Out of 11 crystals of three elements, we want the one with a band gap of 1.148 eV, give or take 0.100 eV. Each candidate gets its own r2SCANh run in the unnamed plane-wave code. One thing to know: the crystal structures came from an earlier relaxation with PBEsol. For each candidate we already know the mean atomic mass. Here it is:

```
candidate	mean atomic mass (u)
GaAlAs2 (P3m1)	61.6
HfTiO4 (P2_1/c)	48.4
Pb3Te2S (I4/mmm)	151.5
MnCoF4 (Cmmm)	31.6
Mg3Zn2O5 (I4/mmm)	28.4
Sc4InN5 (C2/m)	36.5
HfCdO3 (R3c)	67.8
Zr2Pb3S7 (I4/mmm)	85.7
ScGaO3 (R3c)	32.5
Mg3Zn2S5 (I4/mmm)	36.4
Mg3Zn2Se5 (I4/mmm)	59.9
```

We look at earlier results for crystals of three elements. Those with a higher mean atomic mass mostly show a smaller band gap. So we choose with that in mind. Let's begin with HfTiO4. We get 3.457 eV. That's above the target. We go for a higher mean atomic mass: Zr2Pb3S7, with 85.7 u. Result: 1.161 eV. That does it. The value for Zr2Pb3S7 is 1.161 eV, within range of 1.148 eV.